### Which of the crystals that contain aluminium has the desired formation energy?

Out of 8 crystals that contain aluminium, we look for a crystal whose formation energy comes to -0.280 eV/atom, allowing 0.030 eV/atom. Its formation energy is computed candidate by candidate with MACE-MPA-0 in MACE 0.3.16.

From earlier calculations, we know the volume per atom of each candidate. The values are collected in the table below.

```
candidate   structure  volume per atom (Å³)
Al4InSbAs4       Imm2                  25.7
Al3InSb3N         R3m                  24.8
AlGaO3           R-3c                   9.5
MgAl2N2          R-3m                  11.2
Al2PN          Pmn2_1                  14.8
Li2AlInTe4        I-4                  32.0
Li2LaAl3       P6/mmm                  19.4
Al3InSb2P2         Pm                  26.0
```

Since earlier results for crystals that contain aluminium show that a larger volume per atom mostly goes with a higher formation energy, the volume per atom of each candidate serves as a guide in choosing which one to try.

1. The search begins with Al2PN, which yields -0.838 eV/atom.
2. Being below the target, the result points toward a larger volume per atom, so we calculate Li2LaAl3 (19.4 Å³) and find -0.306 eV/atom.

This is within the tolerance around the target of -0.280 eV/atom, so the crystal sought has been found.